To find which of 11 crystals of four elements reaches a density of 2.928 g/cm³ (within 0.200 g/cm³), I calculated candidates one after the other using PBE in VASP. The mean atomic mass was already known for every candidate, as listed below.

```
candidate            mean atomic mass (u)
AlFe3Mo3Ge (Pm)                        69
LiScCoH5 (P4/nmm)                      14
Ga3In2AsP4 (Imm2)                      64
Mg2TiSnO6 (P4mm)                       31
InSb3Te4Se2 (Cm)                      115
ZrSi2SnO8 (P1)                         33
La2VFeO6 (P4/mmm)                      48
Pb6TeSe2S3 (P4/mmm)                   135
Pt6SiGeSn (P-6)                       154
Sr2CaMoO6 (Fm-3m)                      41
AlGaBi2O6 (R3)                         61
```

To choose, I relied on what earlier results show for crystals of four elements: where the mean atomic mass is higher, the density is mostly higher too.

The first candidate was AlFe3Mo3Ge, and its density came out as 8.268 g/cm³. Since the result was too high, I moved to a crystal with a lower mean atomic mass, LiScCoH5 (14 u), and got 2.879 g/cm³. That matches the target of 2.928 g/cm³, so the search among the crystals ended here after two runs.